At which strain along [100] under uniaxial stress does the band gap of Sc5In2N7 (Immm) reach 0.70 eV, within 0.01 eV? This section answers the question with PBEsol calculations in Quantum ESPRESSO. Calculations are available only at -2.4, -1.6, -0.8 and 0 %.

A first calculation at 0 % yields 0.87 eV.

A value that is too high at the extreme setting of the range leaves only one direction open. The search continued with -1.6 % and obtained 0.76 eV.

A straight line through the last two runs reaches the target at about -2.47 %. The nearest available setting is -2.4 %, which gives 0.70 eV.

The result is close enough to 0.70 eV to lie within the tolerance, so the search stops here.